## Screening crystals of space group R3m for a target mean nearest-neighbour distance

Here we look for a crystal among 10 crystals of space group R3m with a mean nearest-neighbour distance of 2.6809 Å, within 0.0300 Å, calculating the mean nearest-neighbour distance with MACE-MPA-0+D3(BJ) in MACE candidate by candidate.

Each candidate's mean atomic mass is already available, as listed here.

| candidate | mean atomic mass (u) |
|---|---|
| In8SeS7 | 76 |
| AlInP2 | 51 |
| AlGa2In2Sb5 | 100 |
| Zn3AlInO6 | 39 |
| CsLiTaNbO6 | 51 |
| GaInAs2 | 84 |
| ZnSe | 72 |
| Hg2Pb3SeS4 | 123 |
| HgZnTe2 | 130 |
| Si3SnO8 | 28 |

As a guide, earlier results show that crystals of space group R3m with a higher mean atomic mass mostly have a larger mean nearest-neighbour distance.

Starting with ZnSe, the calculation gives 2.4576 Å. That is too low, so the next candidate has a higher mean atomic mass: GaInAs2, with 84 u. It gives 2.5090 Å. The last two results, joined by a straight line, suggest a mean atomic mass of about 124 u. Next is therefore Hg2Pb3SeS4, at 123 u, the nearest remaining candidate, giving 2.8771 Å. Drawing a straight line through the two latest results, the target should lie near a mean atomic mass of 102 u. The closest remaining candidate is AlGa2In2Sb5 (100 u), which yields 2.6995 Å. That is close enough to 2.6809 Å, which makes this the crystal the search was after.